This search concerned the biaxial strain in the (010) plane needed for Cu8SbAs3 (Amm2) to reach a mean nearest-neighbour distance of 2.4965 Å, within 0.0020 Å. The mean nearest-neighbour distance was calculated with r2SCAN, using VASP. Only the settings -1, -0.5, 0, +0.5 and +1 % were available for the runs.

The search began at 0 %, which gave 2.4884 Å.
Because stretching a crystal usually moves its atoms apart, and the value obtained so far was too low, the appropriate next setting was +0.5 %. It gave 2.4963 Å.
The result lay within the tolerance of the target, so the search for 2.4965 Å was complete after two runs.